The aim is to find the biaxial strain in the (10-10) plane at which the density of Ta2V3CN4 (P3m1) reaches 9.57 g/cm³, within 0.03 g/cm³. This is determined by a series of PBE calculations in VASP. Calculations are available only at the following settings: -2.4, -1.2, 0, +1.2 and +2.4 %.

The search begins at 0 %, where the result is 9.91 g/cm³.

So far the value is too high. It is known that stretching a crystal usually lowers its density. The search therefore moves to +1.2 %, and the result is 9.73 g/cm³.

The last two results, joined by a straight line, point to about +2.3 %. Calculation at the nearest available setting, +2.4 %, returns 9.56 g/cm³.

With this result inside the tolerance, the search is complete after three runs.